We determine, through calculations with LDA in CP2K, the biaxial strain in the (0001) plane at which the band gap of GaAlP2 (R3m) equals 0.93 eV within 0.02 eV. Runs were possible at -3.6, -2.4, -1.2 and 0 % and at no other settings, which limits the question to these points.

A first calculation at −2.4 % gives 1.12 eV.

The value is too high. Because one run cannot indicate the direction, a second one at −3.6 % is needed, and it gives 0.94 eV. The value is therefore acceptable, and the search concludes after two runs in total.